The aim is to find which of 12 crystals with the wurtzite structure has a minimum direct gap of 1.249 eV, within 0.080 eV. The minimum direct gap is calculated for one candidate at a time with WC in GPAW 26.7.0.

The candidates and their mean nearest-neighbour distances, taken from earlier calculations, are as follows.

```
candidate,mean nearest-neighbour distance (Å)
ZnS,2.319
SiGe,2.401
BP,1.954
BAs,2.063
CuI,2.585
AlN,1.895
BeTe,2.428
GaN,1.971
CdS,2.520
ZnTe,2.621
CdTe,2.803
MgTe,2.786
```

For crystals with the wurtzite structure, a larger mean nearest-neighbour distance has in earlier results usually been accompanied by a smaller minimum direct gap. The next candidate was selected accordingly.

Starting with BeTe, the calculated value is 2.751 eV.

To lower the result, a candidate with a larger mean nearest-neighbour distance is selected: CdTe (2.803 Å), giving 0.687 eV.

From the last two results, a linear estimate gives a mean nearest-neighbour distance of roughly 2.701 Å. The nearest remaining candidate, ZnTe, has 2.621 Å and gives 1.274 eV.

This crystal is therefore the one sought.